This search covers 12 crystals that contain chlorine. The goal is a band gap of 2.14 eV, within 0.20 eV. Candidates are calculated one at a time with HSE06 in VASP. These calculations start from structures relaxed with PBE.

The following table gives the known mean atomic mass of every candidate.

| candidate | mean atomic mass (u) |
|---|---|
| Cs2GaAgCl6 (P-3m1) | 65.6 |
| Li2ICl (R-3m) | 44.1 |
| Na3ScCl6 (P2_1/c) | 32.7 |
| LiAg3Cl4 (P-43m) | 59.0 |
| HfBrCl (P4/nmm) | 97.9 |
| Cu5Br4Cl (I4/mmm) | 67.3 |
| Cu2PbP2Cl2 (Fmm2) | 66.7 |
| CuBiCl4 (Cmmm) | 69.1 |
| Na2TiCl6 (Fm-3m) | 34.1 |
| Ag4Br3Cl (Pm-3m) | 88.3 |
| CsNaCl2 (Cmcm) | 56.7 |
| Cu2GeP2Cl2 (Fmm2) | 47.5 |

Among crystals that contain chlorine, a higher mean atomic mass mostly goes with a smaller band gap. This is known from earlier results. It guides the choice of candidates.

We start with Na2TiCl6. The result is 3.35 eV.

We are above the target. Next is Li2ICl, with a higher mean atomic mass of 44.1 u. Its result is 4.41 eV.

Against the rule of thumb, Li2ICl moved the result away from the target. So the mean atomic mass does not explain everything. The search continues. We are above the target. Next is Cs2GaAgCl6, with a higher mean atomic mass of 65.6 u. Its result is 3.83 eV.

This is too high. So we pick a crystal with a higher mean atomic mass: Ag4Br3Cl, with 88.3 u. It gives 2.00 eV.

The search ends with Ag4Br3Cl. Its value of 2.00 eV meets the target of 2.14 eV. It took four runs.